The question here is at which share of Sr replaced by Pb the maximum zone-centre vibration frequency of SrAlGeH (P3m1) reaches 1370.89 cm⁻¹, within 6.00 cm⁻¹. We answer it with r2SCAN calculations in the unnamed code. Keep in mind that runs are possible only at 0, 33.3, 66.7 and 100 %, and at no other setting.

First we try 0 %. The result is 1303.91 cm⁻¹.

Starting at the edge of the available settings gave a value below what we want. Nothing lies past that edge, so the search can only continue inward, with 33.3 %. That run gives 1368.09 cm⁻¹.

Close enough, so no further runs are needed.